The target is a density of 2.27 g/cm³ for CaCl2 (rutile), with a tolerance of 0.01 g/cm³. We vary the pressure and compute each setting with SCAN in VASP. We restrict the calculations to the settings 0, 1.5, 3 and 6 GPa, since the setup admits no others.

We begin with a run at 0 GPa. It gives 2.19 g/cm³. So far the value is too low. We know that pressure raises the density. The next run therefore uses 3 GPa and returns 2.34 g/cm³. The last two runs define a line that meets the target at roughly 1.6 GPa. We take the nearest setting, 1.5 GPa, and get 2.27 g/cm³. The value falls within the tolerance. We stop the search.